Target: a lattice parameter c of 13.956 Å for LiTaO3 (R3c), to within 0.004 Å. Variable: share of Ta replaced by Nb. Calculations: PBE, VASP. Calculations are available only at 0, 25, 50, 75 and 100 %.

At 25 %, the calculation yields 13.942 Å.

This is too low. The direction of the dependence is not yet known, so a second run is made at 0 %. It gives 13.927 Å.

By a linear estimate from the two latest runs, the target lies at about 48 %. The run is made at 50 %, the nearest possible setting, and gives 13.959 Å.

This satisfies the tolerance for the target value 13.956 Å, and the search ends after three runs.